For GaS (single layer), which share of S replaced by Se gives a band gap of 2.983 eV, to within 0.010 eV? Calculations with HSE06@PBE, run in GPAW 26.7.0, will tell us. The crystal structures had been relaxed with PBEsol before these calculations were carried out. Calculations are possible at 0, 12.5, 62.5, 75 and 100 %, but not at any setting in between.

At 75 %, the first calculation gives 3.021 eV. The result is above the target. To find which way to go, we make a second run at 62.5 %, which gives 3.066 eV. This was the wrong direction. A run at 100 %, on the other side, yields 2.952 eV. Neither 75 % nor 100 % gives a result within the tolerance, even though the target of 2.983 eV lies between them and they are adjacent settings. The closest result is that of 100 %, namely 2.952 eV, and a linear estimate places the target at about 89 %.